Selecting from crystals of space group P-4m2 by density

Which of 9 crystals of space group P-4m2 has a density of 3.03 g/cm³, within 0.10 g/cm³? We answer this by calculating the density with PBE+D3(BJ) in VASP, one candidate after the other.

We already have the mean atomic mass for all candidates, as listed here.

| candidate | mean atomic mass (u) |
|---|---|
| Al2AsP | 40 |
| GaAlSb2 | 85 |
| HgICl | 121 |
| MgZn2HgTe4 | 108 |
| HgIF | 115 |
| HgIBr | 136 |
| GaAlP2 | 40 |
| GaInN2 | 53 |
| MgZn2CdTe4 | 97 |

The search is guided by a trend seen in earlier results for crystals of space group P-4m2. Those with a higher mean atomic mass mostly also have a higher density.

The first candidate is MgZn2CdTe4, and its density comes out as 5.22 g/cm³.

Too high, so we choose a lower mean atomic mass. The next candidate is Al2AsP (40 u), which gives 3.09 g/cm³.

That is close enough: Al2AsP gives 3.09 g/cm³. The search took two runs.